For NiB (NiAs type), I look for the biaxial strain in the (0001) plane at which the volume per atom comes to 8.482 Å³, within 0.010 Å³, using PBEsol in VASP. The available runs cover 0, +1, +2 and +3 %, with nothing in between.

At 0 %, the first run comes out at 8.333 Å³.

So far the value comes out too low. I choose +2 % next because stretching a crystal usually gives it more volume, and it gives 8.479 Å³. That is within the tolerance, and the search stops here.